The density of states near the Fermi level of crystals that contain cerium: a search for a given value

To identify which of 11 crystals that contain cerium reaches a density of states near the Fermi level of 3.10 states/eV per atom within 0.08 states/eV per atom, the density of states near the Fermi level is calculated candidate by candidate with PBEsol as implemented in FLEUR MaX-R8.1. The table below lists the known mean atomic mass of each candidate.

| candidate | structure | mean atomic mass (u) |
|---|---|---|
| CeAlSi | I4_1md | 65.1 |
| CeFeRu | Imma | 99.0 |
| Ce3Ga | Cu3Au type | 122.5 |
| CeIr3B | Pm-3m | 145.5 |
| Ce3In | Cu3Au type | 133.8 |
| CeB6 | Pm-3m | 29.3 |
| CeZn2 | P6/mmm | 90.3 |
| Ce3Tl | Cu3Au type | 156.2 |
| CeSi | Pnma | 84.1 |
| Ce3Hg | I4/mmm | 155.2 |
| Li2Ce | cubic Laves | 51.3 |

Earlier results for crystals that contain cerium show that those with a higher mean atomic mass mostly have a higher density of states near the Fermi level. This trend was used to guide the choice of candidates.

The first candidate is CeB6, for which a density of states near the Fermi level of 0.82 states/eV per atom is obtained. This result is too low, so a crystal with a higher mean atomic mass is taken next: Ce3In, with a mean atomic mass of 133.8 u. It gives 3.30 states/eV per atom. A straight-line estimate through the latest two results gives a mean atomic mass of about 125.4 u. Of the candidates not yet calculated, Ce3Ga lies nearest, at 122.5 u, and yields 3.14 states/eV per atom. The target of 3.10 states/eV per atom is reached by Ce3Ga, which gives 3.14 states/eV per atom.